## Finding the pressure that gives TiNbO4 (P-4m2) a chosen volume per atom

The question was at which pressure the volume per atom of TiNbO4 (P-4m2) reached 10.033 Å³, within 0.030 Å³. We answered it with r2SCAN calculations in the unnamed plane-wave code. The answer had to come from runs at 0, 1.5, 3 and 6 GPa. Those were the only settings allowed.

We started at 0 GPa. The result was 10.293 Å³. The current value was too high. The next step followed from the fact that pressure lowers the volume per atom. We chose 1.5 GPa. It gave 10.202 Å³. Fitting a straight line to the last two points gave about 4.3 GPa. At 3 GPa, the nearest available setting, the value was 10.115 Å³. We had moved the right way, though not enough. A run at 6 GPa gave 9.957 Å³. We stopped here. The neighbours 3 GPa and 6 GPa gave results on either side of the target of 10.033 Å³, but both fell outside the tolerance. The closer was 6 GPa, at 9.957 Å³. Interpolating linearly between them gave roughly 4.6 GPa.